We sought the biaxial strain in the (001) plane at which the band gap of Ga2InP3 (Imm2) reaches 1.112 eV within 0.010 eV, using PBE calculations in Quantum ESPRESSO 7.5. Structural relaxation had been carried out beforehand using PBEsol. Calculations are available only at the following settings: -2, -1, 0, +1 and +2 %.

The first run, at -2 %, gives 1.352 eV. A value above the target at the limiting setting restricted the search to the settings on the opposite side. Accordingly, -1 % was chosen for the second run, and it gave 1.322 eV. The direction was correct but the step too small, and a further run at 0 % yields 1.287 eV. The previous change moved the value toward the target without reaching it. Proceeding further, to +1 %, yields 1.247 eV. The last step went in the right direction but not far enough, so the next run was made further on, at +2 %. It gives 1.115 eV. The result is within the tolerance, so no further runs were required.